### How the volume per atom of Si3Ge3N8 (Imm2) responds to biaxial strain in the (001) plane

The aim is to find the biaxial strain in the (001) plane at which the volume per atom of Si3Ge3N8 (Imm2) reaches 9.066 Å³, within 0.020 Å³. Calculations with LDA in the unnamed plane-wave code answer this. Only the settings -1.5, 0, +1.5 and +3 % were available for the runs.

At 0 %, the calculation yields 8.904 Å³.

The value obtained so far is too low. Since stretching a crystal usually gives it more volume, the search moves to +3 %. This run gives 9.231 Å³.

Fitting a straight line to the last two runs points to about +1.5 %. We take +1.5 % as the nearest option. The result is 9.067 Å³.

The result falls within the tolerance. In total, the search took three runs.